To find the strain along [0001] under uniaxial stress that gives SiO2 (P3_221) a minimum direct gap of 6.861 eV (within 0.005 eV), we ran a series of r2SCAN+D3(BJ) calculations in GPAW. Structural relaxation was done separately, with PBEsol, ahead of the calculations reported here. Only the settings -1.2, 0, +1.2 and +2.4 % can be used here, so any value in between has to be judged from these runs.

A first calculation at 0 % returns 6.835 eV. This falls short of the target, but the direction of change is not yet known. A run at +2.4 % gives 6.753 eV. From a linear estimate through the last two points, the target should be reached at roughly −0.8 %. Running at the nearest setting, −1.2 %, gives 6.861 eV. This is acceptably close to the target of 6.861 eV, so the search is complete.